Adjusting the share of Li replaced by K to reach a required volume per atom of LiNbO3 (R3c)

The question is at which share of Li replaced by K the volume per atom of LiNbO3 (R3c) reaches 12.43 Å³, within 0.03 Å³. This is answered by calculations with LDA in SIESTA. Only a fixed set of settings can be used for the runs, namely 0, 25, 50, 75 and 100 %.

The initial run was done at 50 % and yields 11.83 Å³. As the result is too low and the direction is not yet clear from one point, 75 % was tried as well. This gives 12.36 Å³. The change was in the right direction but too small, so the next run was made further on, at 100 %. This gives 12.43 Å³. The result is close enough to the target of 12.43 Å³, and three runs were needed in total.